Among 11 films with (100) faces, one with an ionisation energy of 4.6 eV is sought, within 0.1 eV. The candidates are calculated one by one with HISS in the unnamed plane-wave code. Geometries were taken from a PBEsol relaxation done beforehand.

For reference, the table gives the band gap of all candidates. The numbers are from earlier calculations.

```
candidate          crystal structure                     film  band gap (eV)
Ba6Sr5Ca4S15(100)                  –  11 Å, Ca at the surface           2.95
Ba6Sr5Pb4S15(100)                  –  11 Å, Pb at the surface           1.81
BaSrCu2O3(100)                     –  13 Å, Sr at the surface           3.72
Ba2Cu2O3(100)                      –  13 Å, Ba at the surface           3.85
Sr2ZnAsP(100)                 Cmc2_1                    6.3 Å           0.90
Sr2SeO3(100)                       –  10 Å, Se at the surface           3.23
BaCaCu2O3(100)                     –  13 Å, Ca at the surface           3.58
Ra4Ba6Sr5S15(100)                  –  11 Å, Ra at the surface           2.97
BaCu2PbO3(100)                     –  13 Å, Pb at the surface           2.31
Sr2SO3(100)                        –   10 Å, S at the surface           3.93
SrO2(100)                          –   10 Å, O at the surface           4.81
```

Earlier results for films with (100) faces show a trend. Those with a larger band gap mostly have a higher ionisation energy. This trend guides the choice of candidates. Candidate one is Sr2SO3(100). Its calculated ionisation energy is 6.4 eV. The result is above the target. The next candidate should have a smaller band gap. That is Sr2ZnAsP(100), at 0.90 eV, which gives 4.0 eV. A linear estimate from the last two results points to a band gap near 1.66 eV. The closest remaining candidate is Ba6Sr5Pb4S15(100) (1.81 eV). Its result is 5.3 eV. The search ends here without a match. Based on the results so far and the rule that guided the search, the wanted crystal should have a band gap between 0.90 eV and 1.81 eV. None of the untried candidates falls in that range. The closest result was that of Sr2ZnAsP(100), at 4.0 eV.